This search looks for a crystal with a density of 13.518 g/cm³, within 0.500 g/cm³, among 11 crystals that contain nitrogen. The density is calculated with optB88-vdW in Quantum ESPRESSO 7.5, one candidate at a time.

Each candidate's mean atomic mass is available before the search starts. The values are as follows.

\begin{tabular}{lrr}
\hline
candidate & structure & mean atomic mass (u) \\
\hline
TaN & rock salt & 97 \\
WN & rock salt & 99 \\
HfN & rock salt & 96 \\
WN & wurtzite & 99 \\
ScN & rock salt & 29 \\
InN & rock salt & 64 \\
MoN & NiAs type & 55 \\
WN & WC type & 99 \\
ZrN & rock salt & 53 \\
ZrTaCN & P4/mmm & 75 \\
ScAl2InN4 & I-4 & 34 \\
\hline
\end{tabular}

Earlier results for crystals that contain nitrogen show that those with a higher mean atomic mass mostly have a higher density. This guides the choice of candidates.

The first candidate is WN (rock salt). Its density comes out as 15.843 g/cm³.

The value is too high. ZrTaCN is calculated next, because its mean atomic mass of 75 u is lower. The result is 10.582 g/cm³.

The last two results define a straight line in mean atomic mass. This line meets the target near 88 u. HfN is nearest to that, at 96 u, and gives 13.747 g/cm³.

This crystal is the one that was looked for. The search ends here.